The exercise asked which of 10 crystals of space group Cmc2_1 had a band gap of 3.47 eV, within 0.10 eV. The band gap was calculated with PBEsol in VASP, one candidate at a time.

Each candidate's volume per atom had been calculated earlier. The values were as follows.

```
candidate  volume per atom (Å³)
Si2N2O                     12.0
GaAl3N4                    10.7
AlIn2N3                    13.6
Ga2InAs3                   24.4
Ga2InN3                    12.6
Y2AlN3                     14.6
ScAl3N4                    11.3
Ga3AlN4                    11.1
YAl3N4                     12.0
ScAl2N3                    11.5
```

Among crystals of space group Cmc2_1, earlier results showed that the band gap was mostly smaller where the volume per atom was larger. The search followed this trend.

A first run was made for YAl3N4, giving 2.71 eV. The value lay below the target, so the search moved to a smaller volume per atom. For GaAl3N4, with 10.7 Å³, the calculation gave 3.51 eV. The result was within the tolerance of the target, which identified this crystal as the one sought.